## The Debye temperature across crystals of space group Pm-3m and how to locate a target value

Which of these 8 crystals of space group Pm-3m has a Debye temperature of 116.3 K, within 8.0 K? We calculate the Debye temperature with PET-OMAD-S in UPET 0.3.1, one candidate at a time. For each candidate, the mean nearest-neighbour distance is known from previous calculations. We list these values first.

```json
[
  {"candidate": "RbAg3Br4", "mean nearest-neighbour distance (Å)": 2.99},
  {"candidate": "Cs3KBr4", "mean nearest-neighbour distance (Å)": 3.54},
  {"candidate": "Li4HI3", "mean nearest-neighbour distance (Å)": 2.86},
  {"candidate": "Sc3SnC", "mean nearest-neighbour distance (Å)": 2.43},
  {"candidate": "Cs3KI4", "mean nearest-neighbour distance (Å)": 3.76},
  {"candidate": "Sr3PbS4", "mean nearest-neighbour distance (Å)": 2.98},
  {"candidate": "LaRh3B", "mean nearest-neighbour distance (Å)": 2.29},
  {"candidate": "K3AgCl4", "mean nearest-neighbour distance (Å)": 3.01}
]
```

We can use what is known about crystals of space group Pm-3m. In earlier results, those with a larger mean nearest-neighbour distance mostly had a lower Debye temperature, and we choose the next candidate accordingly.

We start with K3AgCl4. Its Debye temperature is 220.8 K.

That is too high, so we turn to a crystal with a larger mean nearest-neighbour distance: Cs3KBr4, with 3.54 Å. It gives 121.5 K.

This result agrees with 116.3 K within the tolerance, and the search ends with this crystal after two runs.